At which strain along [010] under uniaxial stress does the density of HfSnS3O (Cm) reach 5.19 g/cm³, within 0.01 g/cm³? This is answered by calculations with PBE in VASP. Runs can be carried out at 0, +1.2, +2.4 and +3.6 %, and at no other setting.

Starting at 0 %, the calculation gives 5.26 g/cm³. Result so far: too high. Physical basis for the next step: stretching a crystal usually lowers its density. Next setting: +1.2 %, giving 5.23 g/cm³.

A linear estimate gives about +2.8 %. The next run uses the nearest available setting, +2.4 %, and yields 5.19 g/cm³. This is within the tolerance, so the search ends.